### Identifying a crystal with a required maximum zone-centre phonon frequency without LO shift among crystals of four elements

We sought, among 14 crystals of four elements, a crystal with a maximum zone-centre phonon frequency without LO shift of 309.7 cm⁻¹, within 20.0 cm⁻¹. The maximum zone-centre phonon frequency without LO shift was calculated for one candidate at a time with MACE-MPA-0 in MACE 0.3.16. The table below lists the candidates together with their mean atomic mass, which is known in advance.

| candidate | structure | mean atomic mass (u) |
|---|---|---|
| Li2TaNbO6 | R-3 | 38.37 |
| Mg2TaAlO6 | Fm-3m | 35.25 |
| TiNi4SnO8 | F-43m | 37.81 |
| HfTi3Al2C2 | P3m1 | 50.01 |
| Zr3Ti4VSi8 | Pmm2 | 46.30 |
| BaFeCoAs2 | I-4m2 | 80.39 |
| TaV2MoP4 | P-6m2 | 62.84 |
| BaCaRuO4 | I4mm | 48.92 |
| HfTiZn2O6 | C2/m | 45.31 |
| ZrTi3VN5 | I4mm | 35.58 |
| Ba2ZrSnO6 | Fm-3m | 58.06 |
| B4SbAsP2 | Cm | 37.73 |
| Sc2TaNbO8 | Immm | 40.98 |
| SnPb4Te2Se3 | R3m | 143.96 |

For crystals of four elements, earlier calculations indicate that the maximum zone-centre phonon frequency without LO shift is mostly lower where the mean atomic mass is higher. This relation informed the order in which candidates were examined.

The first calculation, for Mg2TaAlO6, yields a maximum zone-centre phonon frequency without LO shift of 928.8 cm⁻¹. Since the result is too high, a candidate with a higher mean atomic mass was selected, namely BaFeCoAs2 (80.39 u), which gives 266.5 cm⁻¹. Since the result is too low, a candidate with a lower mean atomic mass was selected, namely TaV2MoP4 (62.84 u), which gives 305.7 cm⁻¹. This is the crystal sought, identified after three runs.